Target: a strain normal to the plane of −0.87 % for AlGaIn2P4 (P-4m2), within 0.10 %, reached by adjusting the biaxial strain in the (001) plane. Method: PBEsol, in VASP. We can perform runs at -1, -0.5, +0.5 and +1 %, but at no other settings.

Starting at −0.5 %, the result is 0.52 %. So far the result is too high. It is known that a crystal that is stretched in a plane usually gets thinner across it. The search therefore continues with +1 %, and the calculation returns −1.07 %.

The target lies between the results at −0.5 % and +1 %, so the next run is at +0.5 %, between the two. It gives −0.53 %. The target of −0.87 % lies between the results for +0.5 % and +1 %, which are neighbouring settings, but neither result is within the tolerance. The closest is +1 %, with −1.07 %. A straight line between the two results reaches the target at about +0.81 %.